**Dependence of the volume per atom of FeCo2Si6 (P-3m1) on the strain along [0001] under uniaxial stress**

To determine the strain along [0001] under uniaxial stress at which FeCo2Si6 (P-3m1) attains a volume per atom of 12.60 Å³, within 0.01 Å³, a series of PBEsol calculations was carried out in VASP. Only the settings -2, -1, 0, +1 and +2 % can be examined, as the runs are restricted to these values.

At 0 %, the initial run yields 12.57 Å³. Because stretching a crystal usually gives it more volume, a result that is too low points to the side of the range where +2 % lies, and the run at that setting gave 12.65 Å³. Drawing a straight line through the last two points suggests a setting of about +0.7 %. The calculation at +1 %, the nearest possible value, gives 12.61 Å³. This lies within the tolerance, and the search ended there.

The following table gathers all of the runs described above, arranged in the order in which they were made.

```
strain (%),volume per atom (Å³)
0,12.57
2,12.65
1,12.61
```